Which of 11 crystals that contain gallium has a formation energy of −1.016 eV/atom, within 0.080 eV/atom? We calculate the formation energy one candidate at a time with PBEsol in Quantum ESPRESSO. For each candidate, the volume per atom from earlier calculations is listed here.

\begin{tabular}{lrr}
\hline
candidate & structure & volume per atom (Å³) \\
\hline
Al3GaS6 & R3 & 17.30 \\
YGaN2 & I-42d & 13.00 \\
MgGa6Fe6 & P6/mmm & 13.35 \\
GaCu2IN2 & I-4m2 & 13.42 \\
Ga3InSb4 & P3m1 & 29.92 \\
GaB3Sb2P2 & Cmm2 & 16.57 \\
GaRu & CsCl type & 13.35 \\
Zr3GaMo3Sn & R3 & 17.90 \\
Li2GaPTe & P4/mmm & 19.56 \\
Ga2O3 & Pbcn & 9.46 \\
LiGaPdF6 & P-31c & 11.37 \\
\hline
\end{tabular}

Earlier results for crystals that contain gallium point to a trend. A larger volume per atom mostly comes with a higher formation energy, so we pick candidates accordingly.

We start with GaB3Sb2P2. Its formation energy comes out as 0.183 eV/atom. That result is too high, so a crystal with a smaller volume per atom comes next: Ga2O3, whose volume per atom is 9.46 Å³. It gives −1.883 eV/atom. A straight line through the last two results puts the target at a volume per atom of about 12.44 Å³. Of the remaining candidates, YGaN2 comes closest, with 13.00 Å³, and gives −1.002 eV/atom. The value is within the tolerance, so the search ends with this crystal after three runs.